Search among 9 crystals that contain bromine for a maximum zone-centre phonon frequency without LO shift of 1534 cm⁻¹ (tolerance 20 cm⁻¹). Each candidate run separately, r2SCAN+D3(BJ) in VASP.

Earlier calculations give the following mean nearest-neighbour distance for the candidates.

```
candidate	mean nearest-neighbour distance (Å)
GePbBr6 (P312)	2.57
CsBr (CsCl type)	3.71
SnPbBr6 (P312)	2.68
GePBr (P6_3mc)	2.52
BiBrO (P4/nmm)	2.61
AgBr (rock salt)	2.87
HgBr (I4/mmm)	2.59
BiTeBr (Pnma)	3.01
C5Br4 (P2_1/c)	1.61
```

Previous results for crystals that contain bromine: larger mean nearest-neighbour distance, mostly lower maximum zone-centre phonon frequency without LO shift. Used to order the candidates. Began with BiBrO, which gives 474 cm⁻¹. This is too low, so the next candidate has a smaller mean nearest-neighbour distance: C5Br4, with 1.61 Å. It gives 1527 cm⁻¹. Accepted as the crystal looked for. Total: two runs.